## Volume per atom of Ta2Al3C4 (P6_3/mmc) as a function of pressure

The pressure is sought at which the volume per atom of Ta2Al3C4 (P6_3/mmc) comes to 10.725 Å³, within 0.020 Å³. The volume per atom is calculated with PBEsol in VASP 6.6.1. Runs can be made only at 0, 2.5, 5, 7.5 and 10 GPa.

First result, at 0 GPa, is 11.070 Å³. The value so far is too high. Since pressure lowers the volume per atom, the next setting is 5 GPa, on the side this indicates. It gives 10.835 Å³.

Estimate (straight line, last two runs): 7.3 GPa. Available setting closest to it: 7.5 GPa, with 10.727 Å³. This is close enough to the target, and the search ends here after three runs.